The question here is at which pressure the mean nearest-neighbour distance of Zr (hcp) reaches 3.1013 Å, within 0.0020 Å. I answer it with calculations using PBEsol in the unnamed plane-wave code. The setup allows runs at 0, 2, 4 and 6 GPa, with no settings in between or beyond these.

Starting at 0 GPa, the calculation gives 3.1508 Å. So far the result is too high. It is known that pressure usually brings the atoms closer together. That points to 2 GPa as the next setting, and it gives 3.1328 Å. The straight line through the two latest points crosses the target at roughly 5.5 GPa. At 6 GPa, the nearest setting, the value is 3.1015 Å. The target of 3.1013 Å is now met within the tolerance, so the search ends after three runs.

For reference, here are all of these runs in the order they were carried out.

```
pressure (GPa),mean nearest-neighbour distance (Å)
0,3.1508
2,3.1328
6,3.1015
```